### Lattice parameter a of Ti3Co3SiGe2 (P-6) as a function of pressure

Calculations with PBEsol in GPAW were used to find the pressure giving Ti3Co3SiGe2 (P-6) a lattice parameter a of 5.960 Å, within 0.006 Å. Runs were possible only at the following settings: 0, 4, 8 and 12 GPa.

The run at 4 GPa came first and gave 5.998 Å. With the value so far too high, the search moved to the side indicated by the physics, because pressure usually shortens the lattice parameters. The run at 12 GPa gave 5.927 Å. From the last two runs, a linear estimate pointed to about 8.3 GPa. At 8 GPa, the nearest setting available, the result was 5.961 Å. This was within the tolerance, and the search ended after three runs.

The following table lists the runs in the order they were made.

| pressure (GPa) | a (Å) |
|---|---|
| 4 | 5.998 |
| 12 | 5.927 |
| 8 | 5.961 |